Among 16 crystals that contain zirconium, a crystal with a volume per atom of 17.39 Å³, within 0.40 Å³, is sought. Candidates are calculated one after the other with LDA in VASP 6.6.1. The following table gives the mean atomic mass, already known, for each candidate.

```
candidate,mean atomic mass (u)
ZrHfSiGeO8 (I-4m2),41.54
ZrTa (Cmmm),136.09
Zr2TiSiO8 (Pmm2),32.20
ZrHfS4 (P-4m2),66.33
ZrHfTaN3 (P3m1),82.11
ZrWSi2 (Pmmm),82.81
ZrTaAl2 (P4/mmm),81.53
Sr2ZrSnO6 (P4/mmm),48.12
ZrBi (P6_3/mmc),150.10
ZrTa2C3 (P-3m1),81.53
Sr2ZrTiO6 (I4/m),41.03
ZrHf (WC type),134.86
Zr2Ni (I4/mcm),80.38
ZrHfGe2O8 (I-4m2),45.25
Zr3GeO8 (Pmm2),39.52
ZrCrN2 (P4/mmm),42.81
```

For crystals that contain zirconium, it is known from earlier results that a higher mean atomic mass mostly goes with a larger volume per atom. Candidates are chosen with this in mind.

A first calculation was made for Sr2ZrTiO6, giving 12.43 Å³. To bring the result up, a candidate with a higher mean atomic mass is needed. The next calculation is for ZrTaAl2, with a mean atomic mass of 81.53 u, and gives 17.12 Å³. This is the crystal that was looked for, and no further candidates are examined. In total, two runs were required.